**The biaxial strain in the (0001) plane that gives ZrHf (WC type) a chosen density**

This entry records a search for the biaxial strain in the (0001) plane at which ZrHf (WC type) attains a density of 10.44 g/cm³ to within 0.02 g/cm³, using LDA in SIESTA. For this question the available runs cover -1, 0, +1 and +2 % only.

The first run, at 0 %, gives 10.56 g/cm³. So far the result is too high. It is known that stretching a crystal usually lowers its density, so +1 % is the natural next step, and it gives 10.44 g/cm³. This meets the target of 10.44 g/cm³ within the tolerance, and the search is complete.